The question is which of 13 films with (111) faces reaches a work function of 5.023 eV, to within 0.050 eV. Each candidate is calculated in turn using PBE in VASP 6.6.1. The table below lists the mean nearest-neighbour distance of every candidate, taken from earlier calculations.

```
candidate,crystal structure,film,mean nearest-neighbour distance (Å)
Zr3Al(111),–,"8 Å, Al at the surface",3.0203
NiAs2(111),fluorite,10.2 Å,2.5108
Pd3Sn(111),Cu3Au type,7.0 Å,2.8184
Co3Cu(111),Cu3Au type,8.2 Å,2.4340
Sn(111),fcc,13.9 Å,3.2750
Cu(111),fcc,12.6 Å,2.5574
Ni3Pd(111),Cu3Au type,8.4 Å,2.5246
Mo(111),bcc,12.8 Å,2.6224
ZnAl3(111),Cu3Au type,7.0 Å,2.8365
CeY2Sn9(111),–,"8 Å, Y at the surface",3.2531
ScZnPt6(111),–,"9 Å, Zn at the surface",2.7742
LaScPt6(111),–,"9 Å, La at the surface",2.8074
Co5Ni2(111),–,"14 Å, Ni at the surface",2.4720
```

The next candidate was chosen using a trend from earlier results for films with (111) faces: a larger mean nearest-neighbour distance mostly goes with a smaller work function.

For the first candidate, Sn(111), the result is 3.850 eV. Too low, so a crystal with a smaller mean nearest-neighbour distance is tried: ScZnPt6(111), at 2.7742 Å, which gives 4.976 eV. This crystal is therefore the one the search was looking for.